**The electron affinity across films with (11-20) faces and the crystal closest to a target**

Target: an electron affinity of 3.58 eV, with a tolerance of 0.09 eV, from a pool of 13 films with (11-20) faces. We calculate candidates one by one with r2SCAN in the unnamed plane-wave code. Structure relaxation was done first, with PBE, and the values here build on those structures. For each candidate, the band gap is already known from earlier calculations, as listed here.

| candidate | crystal structure | film | band gap (eV) |
|---|---|---|---|
| GaInBAs3(11-20) | P3m1 | 7.9 Å | 0.9 |
| MgTiO3(11-20) | R-3 | 5.1 Å | 3.6 |
| Si2GeC(11-20) | R3m | 3.4 Å | 0.8 |
| CoAgO2(11-20) | P6_3/mmc | 7.2 Å | 0.2 |
| GeSn2Te2Se(11-20) | P3m1 | 8.7 Å | 0.9 |
| AuGe2SbTe5(11-20) | P3m1 | 8.6 Å | 0.5 |
| GaInAsN(11-20) | R3m | 7.4 Å | 0.3 |
| CdHgTeSe(11-20) | P3m1 | 6.8 Å | 1.7 |
| KBrO3(11-20) | R3m | 18.1 Å | 4.5 |
| ZrCdSeC(11-20) | P3m1 | 6.0 Å | 1.3 |
| GaInSe3(11-20) | R3c | 13.6 Å | 0.9 |
| Ge3Sn(11-20) | R3m | 8.5 Å, H-capped | 0.9 |
| NaFeO2(11-20) | R-3m | 9.2 Å | 0.6 |

For films with (11-20) faces, earlier results point to a pattern: when the band gap is larger, the electron affinity is mostly smaller. We choose candidates with that in mind.

For GeSn2Te2Se(11-20), the first candidate, the electron affinity is 4.00 eV. Too high. We move to a larger band gap and take CdHgTeSe(11-20), with 1.7 eV, which gives 4.01 eV. CdHgTeSe(11-20) went the wrong way despite its band gap. So band gap alone does not decide it, and the search goes on. Since that is too high, we choose MgTiO3(11-20), with a larger band gap of 3.6 eV, and obtain 3.56 eV. That matches the target 3.58 eV within the tolerance, so this is the crystal we wanted.